The share of In replaced by Al at which GaInAs2 (P3m1) has a volume per atom of 25.655 Å³ (tolerance 0.100 Å³) is determined from a series of PET-MAD-S 1.6 calculations with UPET. Calculations are available only at 0, 25, 50, 75 and 100 %.

The first run, at 75 %, gives 23.541 Å³. Below target, direction unknown. A second run at 50 % gives 24.216 Å³. The value moved toward the target without reaching it, so the setting is taken further, to 0 %. Result: 25.656 Å³. This satisfies the tolerance for the target value 25.655 Å³, and the search ends after three runs.